We look for the share of Sn replaced by Pb that gives CsSnI3 (cubic perovskite) a band gap of 0.471 eV, within 0.060 eV. Each run is an r2SCAN calculation in VASP. Pick the setting from this list: 0, 33.3, 66.7 and 100 %. Other values cannot be run.

The first run is at 100 %. It gives 1.714 eV. The first setting was at the edge of the range. Its result is too high. The remaining settings all lie on one side of it. Next comes 66.7 %, which gives 1.258 eV. From the last two runs, a straight line points to about 9 %. We use 0 %, the nearest available setting. The result is 0.453 eV. This lies within the tolerance. The search took three runs.